Finding the pressure that gives Ba3ZnP2O (P4/mmm) a wanted mean nearest-neighbour distance

At which pressure does the mean nearest-neighbour distance of Ba3ZnP2O (P4/mmm) reach 2.4825 Å, within 0.0010 Å? This is answered with r2SCAN calculations in the unnamed code. Possible runs are restricted to the settings 0, 1.5, 3 and 4.5 GPa.

A first calculation at 0 GPa gives 2.4906 Å. The value so far is too high. Since pressure usually brings the atoms closer together, the next setting should lie on the side that corrects this, so the next run uses 1.5 GPa. It gives 2.4827 Å. That is close enough to the target 2.4825 Å, and the search ends after two runs.